## Finding the biaxial strain in the (001) plane at which Zn2Cd2Te2SeS (Amm2) reaches a chosen volume per atom

Calculations with PBEsol in VASP are used to find out which biaxial strain in the (001) plane brings the volume per atom of Zn2Cd2Te2SeS (Amm2) to 26.917 Å³, to within 0.030 Å³. Calculations can only be carried out at the following settings: -2.4, -1.6, -0.8 and 0 %.

Starting at 0 %, the calculated value is 27.077 Å³. At this stage the value is too high. Since stretching a crystal usually gives it more volume, the search moved to -0.8 %, and the calculation there gave 26.917 Å³. This meets the target of 26.917 Å³ within the tolerance, and the search ends.